## Density of SnPb5Se3S3 (Cm) as a function of strain along [100] under uniaxial stress

Which strain along [100] under uniaxial stress brings the density of SnPb5Se3S3 (Cm) to 7.768 g/cm³? We accept results within 0.009 g/cm³. Each run is done with GPAW 26.7.0 at the PBEsol level. Runs can be done at -4.5, -3, -1.5 and 0 % and nowhere else. Any answer has to come from one of these settings.

Starting point: −1.5 %. This gives 7.793 g/cm³.

The search stands at a value that is too high. It is known that stretching a crystal usually lowers its density. Following that, the next setting is 0 %. It gives 7.750 g/cm³. The search ends without a match. The target, 7.768 g/cm³, falls between the results for the neighbouring settings −1.5 % and 0 %. Both miss it by more than the tolerance. 0 % comes closest, at 7.750 g/cm³. Interpolating linearly gives about −0.6 %.